### Setting the effective electron mass of AlGa3In2N6 (Cm) by share of Ga replaced by Sc

Target: an effective electron mass of 0.278 mₑ for AlGa3In2N6 (Cm), within 0.008 mₑ. Setting: share of Ga replaced by Sc. Method: PBEsol in Quantum ESPRESSO 7.5. Runs can be done only at 0, 33.3, 66.7 and 100 %, and at no other settings.

At 33.3 %, the first result is 0.196 mₑ. This is too low, and the right direction is not yet known. At 100 %, the second run gives 0.302 mₑ.

The results at 33.3 % and 100 % bracket the target. A run at 66.7 %, between them, gives 0.280 mₑ. That falls within tolerance, which finishes the search in three runs. An interpolation between the runs puts the exact value of 0.278 mₑ at about 65.9 %.